**Solution: choosing among crystals with the wurtzite structure by volume per atom**

The task is to find, among 10 crystals with the wurtzite structure, a crystal whose volume per atom is 61.75 Å³ to within 2.00 Å³. The volume per atom is computed with PBE in VASP, one crystal after another. The following table gives the known mean atomic mass of each candidate.

| candidate | mean atomic mass (u) |
|---|---|
| SbI | 124.3 |
| CsIn | 123.9 |
| TlB | 107.6 |
| NbAs | 83.9 |
| GaN | 41.9 |
| GaP | 50.3 |
| CaF | 29.5 |
| TiH | 24.4 |
| GaSb | 95.7 |
| GaAs | 72.3 |

For crystals with the wurtzite structure, earlier results suggest a simple rule: a higher mean atomic mass usually means a larger volume per atom. We let this rule steer the search.

Our first candidate, GaN, gives 11.77 Å³. With the value too low, the next choice is SbI, which has a higher mean atomic mass of 124.3 u and gives 60.57 Å³. This is within the tolerance: SbI, with 60.57 Å³, is the crystal we were looking for.